Among 10 crystals that contain nitrogen, I want the one whose volume per atom comes to 13.39 Å³ within 0.40 Å³. The volume per atom is calculated with PBE in VASP, candidate by candidate.

The mean atomic mass is already known for every candidate:

| candidate | structure | mean atomic mass (u) |
|---|---|---|
| MoN2 | CdI2 type | 41 |
| Al2GaN3 | Cmc2_1 | 28 |
| Hf2N | rutile | 124 |
| AlGa2N3 | P-3m1 | 35 |
| Mg6ZrN | Pm-3 | 31 |
| GdAl2N3 | P4/mmm | 42 |
| MgZr2N2 | P4/mmm | 47 |
| V3AlN4 | P-43m | 29 |
| HfN | P4/mmm | 96 |
| Si3N4 | Cmmm | 20 |

In earlier results for crystals that contain nitrogen, mean atomic masses and volumes per atom mostly rise together, a higher mean atomic mass with a larger volume per atom. That guides which candidate I try.

First candidate: Si3N4. Its volume per atom comes out as 8.40 Å³. Since the value is too low, I pick MgZr2N2, whose mean atomic mass is higher at 47 u. Result: 16.01 Å³. Too high. I switch to a lower mean atomic mass, choosing V3AlN4 at 29 u: 10.85 Å³. Too low, so next a crystal with a higher mean atomic mass: MoN2, at 41 u. It gives 13.60 Å³. This is the crystal sought. Search finished after four runs.